At what pressure does the volume per atom of Na2Se (antifluorite) come to 24.36 Å³, to within 0.09 Å³? I looked for it with PBEsol, run in ABINIT. The settings available to me are 0, 0.5, 1 and 2 GPa, and nothing in between.

Starting at 0 GPa, I got 26.12 Å³. The current value is too high. The relevant fact here is that pressure lowers the volume per atom. Following it, the next setting is 1 GPa. That run gives 25.17 Å³. A straight line through the last two runs reaches the target at about 1.85 GPa. The nearest available setting is 2 GPa, which gives 24.39 Å³. That is close enough to the target of 24.36 Å³, and I stopped there.

The table below lists every run in the order it was done.

| pressure (GPa) | volume per atom (Å³) |
|---|---|
| 0 | 26.12 |
| 1 | 25.17 |
| 2 | 24.39 |